Matching a set strain normal to the plane for Ta2O5 (Cmmm) by varying the biaxial strain in the (100) plane

At which biaxial strain in the (100) plane does the strain normal to the plane of Ta2O5 (Cmmm) come to -0.915 %, within 0.100 %? Calculations with PET-MAD-S 1.6, run in UPET, are used to find out. Calculations are available only at -2, -1, +1 and +2 %.

The initial calculation, at -2 %, returns 1.384 %. At this stage the result is too high. It is known that a crystal that is stretched in a plane usually gets thinner across it, so the search moved to +1 %, which gave -0.641 %. This moved towards the target but fell short. A run further on, at +2 %, gives -1.294 %. The target of -0.915 % falls between the results of two adjacent settings, +1 % and +2 %, and no available setting lies between these. Neither result is within the tolerance. The best available is +1 %, giving -0.641 %, and a straight-line estimate places the target near +1.4 %.